### A target elastic constant C44 among crystals of space group F-43m

I have 11 crystals of space group F-43m to choose from and want one with an elastic constant C44 of 42 GPa, within 3 GPa. The elastic constant C44 is calculated with EAM in LAMMPS, candidate by candidate. The following table lists the mean nearest-neighbour distance for every candidate, as known from earlier calculations.

```
candidate  mean nearest-neighbour distance (Å)
TiPt4Mo                                 2.7212
FeCoAgPb                                2.8117
FePd2Pt                                 2.6154
TiCoPtMo                                2.6916
TaNiWMo                                 2.7091
TiNiWMo                                 2.7079
TiCu4Ag                                 2.5894
FeNi2Pt                                 2.4662
TaAlWMo                                 2.8018
FeCoNi2                                 2.4490
ZrAg5                                   2.8395
```

Earlier results for crystals of space group F-43m show that those with a larger mean nearest-neighbour distance mostly have a lower elastic constant C44. I use this to guide my choice.

1. The first candidate is TiCu4Ag. Its elastic constant C44 comes out as 59 GPa.
2. To bring the value down, I go to a crystal with a larger mean nearest-neighbour distance: TiCoPtMo (2.6916 Å). It gives 76 GPa.
3. I expected TiCoPtMo to come closer, but its result moved away from the target. The mean nearest-neighbour distance is clearly not all that counts, so I continue. Since the value is too high, I choose a crystal with a larger mean nearest-neighbour distance, namely ZrAg5 at 2.8395 Å. Its result is 43 GPa.

This is the crystal I was looking for, so the search ends here.